We are looking for a crystal among 11 films with (11-20) faces that contain tellurium whose electron affinity is 3.64 eV, give or take 0.04 eV. Each candidate is calculated separately with PBE in VASP 6.6.1.

Earlier calculations give the band gap for each of the candidates, as listed below.

\begin{tabular}{lrrr}
\hline
candidate & crystal structure & film & band gap (eV) \\
\hline
Cd3TeSe2(11-20) & P3m1 & 9.0 Å & 1.29 \\
Zn3Cd2Te2S3(11-20) & R3m & 6.3 Å & 1.70 \\
AuGe2SbTe5(11-20) & P3m1 & 8.6 Å & 0.36 \\
Cd5Te4Se(11-20) & R3m & 9.2 Å & 1.33 \\
Zn2TeSe(11-20) & R3m & 8.4 Å & 1.67 \\
CdTe(11-20) & wurtzite & 4.7 Å & 2.21 \\
Hg5Te3Se2(11-20) & R3m & 9.2 Å & 0.65 \\
MgZnTe2(11-20) & P3m1 & 13.4 Å & 1.89 \\
Mg3TeSeS(11-20) & P3m1 & 6.4 Å & 2.32 \\
Mg2BeCd2Te5(11-20) & R3m & 4.5 Å & 2.46 \\
GeSn4Te4Se(11-20) & R3m & 6.6 Å & 0.50 \\
\hline
\end{tabular}

Earlier results for films with (11-20) faces that contain tellurium show that those with a larger band gap mostly have a smaller electron affinity. We use this to guide the choice. The search begins with CdTe(11-20). Its electron affinity is 3.38 eV. We are below the target. The next crystal, Zn3Cd2Te2S3(11-20), has a smaller band gap (1.70 eV) and gives 3.80 eV. Fitting a straight line to the last two results gives a band gap of about 1.89 eV. The best match left is MgZnTe2(11-20) (1.89 eV), which comes out at 3.63 eV. This crystal meets the target of 3.64 eV within the tolerance, so we stop after three runs.